PET-OMat-S calculations in UPET 0.3.1 are used to find the biaxial strain in the (0001) plane at which the mean nearest-neighbour distance of TbInCu (P-62m) equals 2.845 Å to within 0.001 Å. Runs are available at -2.25, -1.5, -0.75 and 0 % and at no other settings.

The search opens with a run at −1.5 %, which gives 2.841 Å.
The value obtained so far is too low. Since stretching a crystal usually moves its atoms apart, the next run uses 0 %, which gives 2.850 Å.
The linear estimate from the last two runs is about −0.83 %. The nearest setting we can use is −0.75 %, and it gives 2.845 Å.
This is within the tolerance, so the search is complete.